Finding the pressure that gives HfSnO4 (R-3m) the wanted band gap

At which pressure does the band gap of HfSnO4 (R-3m) reach 2.417 eV, within 0.020 eV? I ran PBEsol calculations in Quantum ESPRESSO to find out. The settings we could run are 0, 2.5, 5 and 7.5 GPa. Nothing in between was computed.

Starting point 0 GPa, result 2.272 eV.

The value from the first run is too low, and that run used the end setting of the range. So the only settings worth trying are on the opposite side. With 2.5 GPa the result is 2.373 eV.

That moved toward the target but fell short. The next run, at 7.5 GPa, gives 2.566 eV.

With the target bracketed by 2.5 GPa and 7.5 GPa, 5 GPa is the next setting to try, and it gives 2.471 eV.

The target of 2.417 eV lies between the results for 2.5 GPa and 5 GPa, which are neighbouring settings, but neither result is within the tolerance. The closest is 2.5 GPa, with 2.373 eV. A straight line between the two results reaches the target at about 3.6 GPa.